The question was which of 13 crystals that contain indium would give a formation energy of -0.585 eV/atom, with a tolerance of 0.070 eV/atom. Candidates were calculated one after the other with PBE in SIESTA.

For all candidates, the mean atomic mass was available in advance, as listed in the following table.

| candidate | mean atomic mass (u) |
|---|---|
| InNiCu2 (F-43m) | 75.15 |
| AlGaInN3 (P2_1) | 42.26 |
| In2AgSn (P-3m1) | 114.05 |
| Al3In3PN5 (P3m1) | 43.87 |
| In4CuAu (I422) | 119.97 |
| NaScInHg (P4/nmm) | 95.84 |
| CsInSn2O6 (P4/mmm) | 58.11 |
| MgGaInO4 (R3m) | 38.98 |
| Ga3InO6 (Cm) | 42.00 |
| InHF (half-Heusler) | 44.94 |
| Ga4In2SbAs5 (P3m1) | 83.74 |
| Cs2AlInBr2Cl4 (I4/mmm) | 70.92 |
| In3Cu2Ag2Sn (Pmm2) | 100.75 |

We used a trend seen in earlier results for crystals that contain indium: a higher mean atomic mass mostly went with a higher formation energy.

The calculation for the first candidate, Al3In3PN5, gave -0.509 eV/atom. That was too high, so a crystal with a lower mean atomic mass came next: Ga3InO6, whose mean atomic mass was 42.00 u. It gave -1.747 eV/atom. The value fell short of the target, so the search turned to a crystal with a higher mean atomic mass, AlGaInN3 at 42.26 u. The result was -0.704 eV/atom. No crystal was found. The guiding rule, together with the values obtained so far, narrowed the expected mean atomic mass to the range from 42.26 u to 43.87 u, yet no candidate left untried lay within it. The nearest value came from Al3In3PN5, which gave -0.509 eV/atom.